The question is at which share of Co replaced by Ti the density of NaCoO2 (R-3m) reaches 4.07 g/cm³, within 0.05 g/cm³. I answer it with SevenNet-0 calculations in SevenNet. For this check, calculations are possible at 0, 33.3, 66.7 and 100 % only, and I cannot add intermediate settings.

My first setting was 100 %, which gives 3.93 g/cm³.

I began at one end of the available settings. The value was too low, so the only settings left to try were on one side, and I continued with 33.3 %. It gave 4.24 g/cm³.

A straight line through the last two runs reaches the target at about 70 %. The nearest available setting is 66.7 %, which gives 4.09 g/cm³.

That meets the target within tolerance. I ended the search after three runs.